A formation energy of −1.0314 eV/atom, within 0.0600 eV/atom, is looked for among 11 crystals that contain titanium. Candidates are calculated singly with SCAN in GPAW. The mean nearest-neighbour distance of each candidate, known from earlier calculations, is listed in the table below.

```
candidate     structure  mean nearest-neighbour distance (Å)
TiRu          CsCl type                               2.6505
TiAl4Cu          I4/mmm                               2.6287
TiC           rock salt                               2.1626
TiN           rock salt                               2.1172
TiTaRu2         Heusler                               2.6866
TiNiGe     half-Heusler                               2.4217
TiNiSi     half-Heusler                               2.3942
TiTaW2             Pmmm                               2.7172
TiMoN2            P-6m2                               2.1446
TiN         zinc blende                               1.9809
TiNiSn     half-Heusler                               2.5437
```

Earlier results for crystals that contain titanium show that those with a larger mean nearest-neighbour distance mostly have a higher formation energy. This was used to guide the choice of candidates. The first candidate is TiTaW2, for which −0.0024 eV/atom is obtained. Since the value is too high, a smaller mean nearest-neighbour distance is looked for. TiC (2.1626 Å) is chosen and gives −1.0099 eV/atom. This crystal is therefore the one that was sought, and the search ends after two runs.